Which of 14 crystals of space group P3m1 that contain nitrogen has a mean nearest-neighbour distance of 2.385 Å, within 0.020 Å? The mean nearest-neighbour distance is calculated with PET-OMAD-S in UPET 0.3.1 for one candidate at a time. Each candidate's mean atomic mass is known in advance and appears in the following table.

```
candidate   mean atomic mass (u)
GaB3As2N2                   35.0
Ga5BP2N4                    39.8
Zr2HfTaN4                   74.7
Al2AsN                      35.7
TaNb4CN4                    62.1
AlGa4InN6                   42.1
Al4In2Sb5N                  80.0
HfTiVN3                     53.2
GaB3P2N2                    24.0
Ti3Nb2W3N8                  62.1
In3AsPN                     77.4
Ta2NbVN4                    70.2
Al3Ga2InN6                  34.9
GaB3Sb2N2                   46.7
```

The choice of candidates is guided by earlier results for crystals of space group P3m1 that contain nitrogen, in which a higher mean atomic mass mostly coincides with a larger mean nearest-neighbour distance.

First, HfTiVN3 is calculated, giving a mean nearest-neighbour distance of 2.114 Å. Because the result is too low, In3AsPN is calculated next. Its mean atomic mass of 77.4 u is higher, and it yields 2.377 Å. With this result the search for a crystal matching 2.385 Å is complete.